For P2TeO8 (Pnnm), we look for the biaxial strain in the (001) plane that brings the density to 3.56 g/cm³, within 0.01 g/cm³. The runs are done with PET-OMAD-S in UPET 0.3.1. Runs can only be done at 0, +1.5, +3 and +4.5 %. Nothing in between is available.

A first run at 0 % gives a value of 3.75 g/cm³. The value so far is too high. Since stretching a crystal usually lowers its density, the next run moves to +3 %, which gives 3.56 g/cm³. This lies within the tolerance, and the search ends.